At what biaxial strain in the (010) plane does the volume per atom of Ge9C (Cm) reach 20.804 Å³, within 0.070 Å³? We answer this with PBEsol calculations in GPAW 26.7.0. The calculations can be done at -1.5, 0, +1.5 and +3 %. No other settings are available.

The first run, at 0 %, gives 20.360 Å³.

With the value too low, we look to what we know: stretching a crystal usually gives it more volume. This points to +3 %, which gives 21.303 Å³.

A straight line through the last two runs reaches the target at about +1.4 %. The nearest available setting is +1.5 %. It gives 20.828 Å³.

That falls within the tolerance. We are done after three runs.

The table below lists all of these runs, in the order they were made.

| strain (%) | volume per atom (Å³) |
|---|---|
| 0 | 20.360 |
| 3 | 21.303 |
| 1.5 | 20.828 |